This section determines the biaxial strain in the (001) plane for which MgCdSn2P4 (I-4) attains a band gap of 1.416 eV, to within 0.020 eV, using HSE06@PBE calculations in GPAW 26.7.0. Structural relaxation had been carried out with PBEsol before the properties were calculated. It should be kept in mind that the runs are restricted to the settings 0, +1, +2 and +3 %.

The search begins at 0 %, where the result is 1.633 eV. The search began at one of the two extreme settings, and the value obtained there was too high. This leaves only the settings on a single side as options, and +1 % was run next. It gave 1.547 eV. The direction of the last step was right, but its size was not sufficient. At +2 %, further along, the calculation gives 1.461 eV. The last step went in the right direction but not far enough, so the next run is made further on, at +3 %. It gives 1.377 eV. No available setting meets the target. The neighbouring settings +2 % and +3 % give results on either side of 1.416 eV, but both lie outside the tolerance. Of the two, +3 % comes closer, with 1.377 eV, and a linear interpolation between them places the target at about +2.5 %.